### Target mean nearest-neighbour distance of Zn (hcp) and the corresponding pressure

For Zn (hcp), the pressure that brings the mean nearest-neighbour distance to 2.614 Å within 0.002 Å was sought through calculations with PBEsol in VASP. No settings other than 0, 2, 4, 6 and 8 GPa can be used in the calculations.

Initially, a value of 2.575 Å was obtained at 6 GPa.

Because pressure usually brings the atoms closer together, a value that is too low indicates on which side the next setting should lie. Accordingly, 2 GPa was tried, with a result of 2.600 Å.

By a linear estimate, the target is reached at about -0.2 GPa. The run at the nearest setting, 0 GPa, yielded 2.614 Å.

This result is within the tolerance, so the search was concluded.